The aim is to find, among 10 crystals that contain rhenium, a crystal whose bulk modulus is 48 GPa within 1 GPa. Each candidate is calculated in turn with PBE+D3(BJ) in VASP 6.6.1.

The table below gives the formation energy of each candidate. All values come from earlier calculations.

```
candidate,formation energy (eV/atom)
ReSeS (P6_3mc),-0.25
ReTeS (P6_3mc),-0.10
Re2SeS3 (P3m1),-0.31
Re2Se3S (P3m1),-0.17
ReTeSe (P-3m1),0.07
TaReS4 (Pm),-1.01
Re2Se3S (P-3m1),-0.17
ReMoTe2S2 (P3m1),-0.34
ReSnS4 (P-6m2),-0.26
ReTeS (P-6m2),-0.06
```

We rely on a trend found in earlier results for crystals that contain rhenium. A higher formation energy there mostly comes with a lower bulk modulus. This trend informs which candidate to try.

The first calculation, for ReTeS (P6_3mc), gives 59 GPa. The value lies above the target. The next choice is ReTeSe, with a higher formation energy of 0.07 eV/atom. It gives 43 GPa. A linear estimate gives a formation energy of about 0.02 eV/atom. Among the remaining candidates, ReTeS (P-6m2) comes closest at -0.06 eV/atom. It gives 49 GPa. The result agrees with the target of 48 GPa within the tolerance. This crystal is the one looked for.